Search for a target density among crystals of space group Fm-3m

To find which of 11 crystals of space group Fm-3m has a density of 6.47 g/cm³ within 0.20 g/cm³, candidates are calculated singly with PBE in VASP.

The table lists the known mean atomic mass of every candidate.

\begin{tabular}{lr}
\hline
candidate & mean atomic mass (u) \\
\hline
As & 74.9 \\
RbHg6 & 184.1 \\
LuBe3 & 50.5 \\
Ba2MgWO6 & 57.9 \\
Bi6Te & 197.4 \\
Rb2AuPtF6 & 67.7 \\
MgGaTl2C6N6 & 41.2 \\
RbAl3 & 41.6 \\
MoP3 & 47.2 \\
Na3Al & 24.0 \\
Ti3H & 36.2 \\
\hline
\end{tabular}

Earlier results for crystals of space group Fm-3m show that those with a higher mean atomic mass mostly have a higher density. This trend guided the choice of candidates.

First, Ba2MgWO6 is calculated: 6.96 g/cm³. The target lies below this value, so MoP3, at a lower mean atomic mass of 47.2 u, is calculated next: 5.75 g/cm³. The last two results, joined by a straight line, point to a mean atomic mass of about 53.6 u. LuBe3, at 50.5 u, is the closest left and gives 6.59 g/cm³. The search ends with this crystal, which meets the target of 6.47 g/cm³ after three runs.